This entry identifies which of 11 crystals of space group Cm has a volume per atom of 25.9 Å³, within 0.6 Å³. It calculates the volume per atom for one candidate at a time with HSE06 in the unnamed code. Each candidate comes with a known mean atomic mass, given below.

| candidate | mean atomic mass (u) |
|---|---|
| MgCdS2 | 50.2 |
| Zr3SnO8 | 43.4 |
| Mg2Cd2TeS3 | 62.2 |
| Al3GaGeSb2Te | 74.3 |
| ZnCd2Hg2S5 | 85.2 |
| MgCdTe2 | 98.0 |
| HgCdSe2 | 117.7 |
| MgCdSe2 | 73.7 |
| Mg5CdSe6 | 59.0 |
| LaY3O6 | 50.2 |
| Al2CoPd6 | 83.5 |

For crystals of space group Cm, earlier results link a higher mean atomic mass to a larger volume per atom in most cases. The choice of the next candidate follows this trend. The first candidate is Al3GaGeSb2Te. Its volume per atom is 28.1 Å³. The result exceeds the target. The search moves to a lower mean atomic mass and takes Mg2Cd2TeS3 (62.2 u), which gives 26.3 Å³. This crystal meets the target of 25.9 Å³, so no further candidate follows.